To find the biaxial strain in the (001) plane that gives Mg2C3 (Pnnm) a minimum direct gap of 2.3 eV within 0.1 eV, I ran PBEsol calculations in VASP 6.6.1. We can only run the calculations at -2, -1, 0, +1 and +2 %.

The first run, at 0 %, gives 2.6 eV. Too high. One point does not tell which way to move, so the next run is at −1 % and gives 2.7 eV. Drawing a straight line through the last two results puts the target near +3.0 %. I ran the nearest setting, +2 %, and got 2.3 eV. This meets the target of 2.3 eV within the tolerance, and the search stops after three runs.

Below is each run mentioned so far, in the sequence in which it was carried out.

| strain (%) | minimum direct gap (eV) |
|---|---|
| 0 | 2.6 |
| −1 | 2.7 |
| 2 | 2.3 |